### Which biaxial strain in the (001) plane gives Ir (fcc) the wanted c-axis Drude plasma energy

At which biaxial strain in the (001) plane does the c-axis Drude plasma energy of Ir (fcc) come to 10.8 eV, within 0.1 eV? This was answered with optB88-vdW calculations in SIESTA. Runs were possible only at -3, -1.5, +1.5 and +3 %.

A first calculation at +1.5 % returned 10.2 eV.

Too low, but one point did not fix the direction. A second run at +3 % gave 9.9 eV.

A straight line through the two latest runs gave about −1.5 % for the target, so the next run was at −1.5 %, the closest available. It gave 10.8 eV.

This was close enough to 10.8 eV to end the search. In total it took three runs.

The table below records every run from this study in the order it was carried out.

| strain (%) | c-axis Drude plasma energy (eV) |
|---|---|
| 1.5 | 10.2 |
| 3 | 9.9 |
| −1.5 | 10.8 |